The question here is at which biaxial strain in the (001) plane the minimum direct gap of HfO2 (P4_2/nmc) reaches 4.91 eV, within 0.01 eV, and we answer it with r2SCAN calculations in Quantum ESPRESSO. Structure relaxation was done separately with PBEsol before the calculations shown here. Because runs can only be done at 0, +0.5, +1 and +1.5 %, the question has to be settled at one of these settings.

Starting from +1.5 %, the result is 4.61 eV. The first run used the setting at the very end of the range, and its result came out too low. That leaves only the settings on one side of it, so the next run used +0.5 %, which gave 4.84 eV. A straight line through the last two runs reaches the target at about +0.20 %. The nearest available setting is 0 %, and it gives 4.91 eV. That is close enough to the target of 4.91 eV, and no further runs are needed.